This section records a search among 10 crystals of space group Fmmm for one with a volume per atom of 12.03 Å³, with a tolerance of 0.60 Å³. Candidates are calculated one after another with PBEsol using GPAW. The mean atomic mass of each candidate is already known and is listed below.

| candidate | mean atomic mass (u) |
|---|---|
| NbReB | 97 |
| AlTlCu | 98 |
| ScNbSi | 55 |
| CuGe2 | 70 |
| CdPdSi | 82 |
| Cd2Sn5PbTe6Se2 | 122 |
| MnHg2Pb2 | 174 |
| AlGaCu | 53 |
| Cd2SnPb5Te6Se2 | 144 |
| CdCuSi | 68 |

Among crystals of space group Fmmm, a higher mean atomic mass has mostly gone with a larger volume per atom in earlier results, and the choice of candidates is guided by this.

Beginning with MnHg2Pb2, the result is 25.20 Å³. Since the result exceeds the target, NbReB is chosen next for its lower mean atomic mass of 97 u. Its value is 12.23 Å³. The crystal sought has therefore been found, after two runs.